### Finding the share of La replaced by Ca that gives LaAs (rock salt) the wanted lattice parameter a

Goal: find the share of La replaced by Ca that brings the lattice parameter a of LaAs (rock salt) to 6.087 Å, give or take 0.001 Å. Method: revPBE+D3(BJ), code: CP2K. Only 0, 3.7, 6.25 and 12.5 % are available as settings for a run.

Our first setting is 3.7 %. It gives 6.099 Å.

We are above the target and do not yet know which way to move. So the next run is at 6.25 %, which gives 6.095 Å.

A linear estimate from the last two runs points to about 11.3 %. We run at the closest available setting, 12.5 %, and get 6.087 Å.

This is within the tolerance, and the search is complete after three runs.

To keep the record complete, every run described above appears in the table below, earliest first.

| share replaced (%) | a (Å) |
|---|---|
| 3.7 | 6.099 |
| 6.25 | 6.095 |
| 12.5 | 6.087 |